### Adjusting the biaxial strain in the (0001) plane to reach a set volume per atom in Si7GeC8 (R3m)

The aim was to find the biaxial strain in the (0001) plane for which Si7GeC8 (R3m) has a volume per atom of 10.636 Å³, to a tolerance of 0.020 Å³. Calculations were carried out with r2SCAN+rVV10 in the unnamed code. Runs are available at -0.8, 0, +0.8 and +1.6 % and at no other settings.

At +1.6 %, the initial run gave a value of 10.800 Å³. The next setting, +0.8 %, was selected on physical grounds: the value so far was too high, and stretching a crystal usually gives it more volume. This run gave 10.646 Å³. With this value inside the tolerance, the search was concluded.